Finding the pressure that gives TiSi5N8 (I-4) a chosen density

The task: find the pressure at which TiSi5N8 (I-4) has a density of 3.52 g/cm³, to within 0.01 g/cm³. We compute with GFN1-xTB in tblite. The set of possible settings consists of 0, 3, 6 and 9 GPa and nothing in between.

The first run, at 0 GPa, gives 3.43 g/cm³. The current result is too low. We use the fact that pressure raises the density and choose 6 GPa as the next setting. This run gives 3.52 g/cm³. The result meets the target 3.52 g/cm³ within the tolerance, and we stop here after two runs.